**Selecting among crystals of space group P2_1 that contain germanium by formation energy**

Task: find which of 9 crystals of space group P2_1 that contain germanium has a formation energy of -0.2642 eV/atom, within 0.0200 eV/atom. Formation energy is calculated one candidate at a time with PBEsol in VASP. The candidates and their mean nearest-neighbour distances, from earlier calculations:

| candidate | mean nearest-neighbour distance (Å) |
|---|---|
| PdRuSiGe | 2.47 |
| CoPdGe2 | 2.40 |
| Zn2SiGeN4 | 1.84 |
| CoPtGe2 | 2.40 |
| CaLiGeHO4 | 1.63 |
| CoNiGe2 | 2.39 |
| WMoGe2 | 2.49 |
| CrFeSiGe | 2.31 |
| MnPtSiGe | 2.37 |

Earlier results for crystals of space group P2_1 that contain germanium mostly pair a larger mean nearest-neighbour distance with a higher formation energy. The next candidate is chosen on that basis.

1. First run: CoPtGe2, giving -0.2186 eV/atom.
2. The result is above target. Next is MnPtSiGe, with a smaller mean nearest-neighbour distance of 2.37 Å, giving -0.3453 eV/atom.
3. To raise the value, CoNiGe2 (mean nearest-neighbour distance 2.39 Å, so larger) is tried: -0.2733 eV/atom.

The target is met within the tolerance, and this crystal ends the search.